## CaS (rock salt): lattice parameter a against pressure

This search varies the pressure for CaS (rock salt). The target is a lattice parameter a of 5.71 Å, give or take 0.01 Å. The calculations use PBE in Quantum ESPRESSO. The runs are limited to 0, 1, 2, 3 and 4 GPa.

The search begins with a run at 4 GPa, which gives 5.59 Å. The value so far is too low. We know that pressure usually shortens the lattice parameters. This points to 2 GPa as the next setting. It gives 5.65 Å. The last two runs, joined by a straight line, hit the target near 0.0 GPa. The closest available setting is 0 GPa, which gives 5.71 Å. This is close enough to the target of 5.71 Å. The search is complete.

All runs described above are listed here in order.

```json
[
  {"pressure (GPa)": 4, "a (Å)": 5.59},
  {"pressure (GPa)": 2, "a (Å)": 5.65},
  {"pressure (GPa)": 0, "a (Å)": 5.71}
]
```